The aim is to find the biaxial strain in the (001) plane at which the volume per atom of GaCuSe2 (I-42d) reaches 22.912 Å³, within 0.030 Å³. This is determined by calculations with MACE-MPA-0 in MACE 0.3.16. Of all conceivable settings, runs are possible only at -1.2, 0, +1.2 and +2.4 %.

The first run, at 0 %, gave 22.701 Å³. As the result is too low and stretching a crystal usually gives it more volume, the search was moved accordingly. With +2.4 %, 23.080 Å³ was obtained.

A linear estimate from the last two results places the target near +1.3 %. The closest available setting is +1.2 %, which gave 22.901 Å³. With this result inside the tolerance, the search was concluded after three runs.